At which thickness of a film with (100) faces does the mean nearest-neighbour distance of Ag3PS4 (Pmn2_1) reach 2.208 Å, within 0.002 Å? Calculations with PBEsol in VASP 6.6.1 answer this. Only the values 3.8, 7.5, 11.3 and 15.1 Å can be sampled in the calculations.

The first run, at 3.8 Å, gives 2.163 Å. Run one used the outermost setting, and the value came out too low. The remaining settings are all on one side. The search moved to 11.3 Å. This run gave 2.204 Å.

The last change helped but fell short. At 15.1 Å, further along, the result is 2.209 Å. This meets the target of 2.208 Å within the tolerance. The search ends.